## Finding a target band gap among crystals that contain antimony

Out of 12 crystals that contain antimony, we want one whose band gap comes to 0.25 eV, with a tolerance of 0.02 eV. The band gap is computed with PBE+D3(BJ) in VASP, one candidate after another. We did not relax the structures with the same method. They had already been relaxed with r2SCAN. The following table gives the known mean atomic mass for each candidate.

| candidate | structure | mean atomic mass (u) |
|---|---|---|
| In5Sb2AsP2 | Cm | 95.4 |
| AlInSbP | R3m | 73.6 |
| AlGa4Sb5 | Imm2 | 91.5 |
| Al4GaSb5 | R3m | 78.6 |
| AlGa2InSb4 | R3m | 96.0 |
| AlIn2BSb4 | Cm | 94.3 |
| NaSb | P2_1/c | 72.4 |
| In3SbAsP | Cm | 95.4 |
| AlGa2Sb2As | Imm2 | 80.8 |
| Al5SbAs3P | R3m | 51.2 |
| AlGa4Sb2As3 | Cm | 77.4 |
| In5Sb2P3 | R3m | 91.1 |

We can use a trend from earlier results here. For crystals that contain antimony, those with a higher mean atomic mass mostly have a smaller band gap.

The search begins with AlGa2InSb4. Its band gap is 0.00 eV.

That is too low, so we move to a crystal with a lower mean atomic mass: AlGa2Sb2As, at 80.8 u. It gives 0.19 eV.

Fitting a straight line to the last two results gives a mean atomic mass of about 76.0 u. The best match left is AlGa4Sb2As3 (77.4 u), which comes out at 0.27 eV.

With this result, the crystal we were after has been found.